We have 10 crystals of three elements and want the one whose maximum zone-centre phonon frequency without LO shift is 208 cm⁻¹, give or take 20 cm⁻¹. Each candidate is calculated separately with PBE in the unnamed plane-wave code.

Previous calculations have already provided the mean nearest-neighbour distance of all candidates, as shown here:

| candidate | mean nearest-neighbour distance (Å) |
|---|---|
| Si3Ge3N8 (Imm2) | 1.87 |
| KZnF3 (cubic perovskite) | 2.23 |
| Co2SeS (P-6m2) | 2.37 |
| TaMoC2 (P4/mmm) | 2.21 |
| Fe3Co2Ni (P-3m1) | 2.46 |
| Ba2CaCl6 (I4/mmm) | 2.87 |
| YRh3C (Pm-3m) | 2.26 |
| AlGa5N6 (P3m1) | 1.95 |
| Pb6TeSe5 (P3m1) | 3.06 |
| CeSeO (half-Heusler) | 2.74 |

For crystals of three elements, previous results suggest that the mean nearest-neighbour distance and the maximum zone-centre phonon frequency without LO shift tend to move in opposite directions. So a candidate with a larger mean nearest-neighbour distance is likely to have a lower maximum zone-centre phonon frequency without LO shift.

The calculation for Fe3Co2Ni, the first candidate, gives 258 cm⁻¹. The result is above the target, so I moved to a crystal with a larger mean nearest-neighbour distance, namely CeSeO (2.74 Å). That gives 217 cm⁻¹. So this crystal is the one, found after two runs.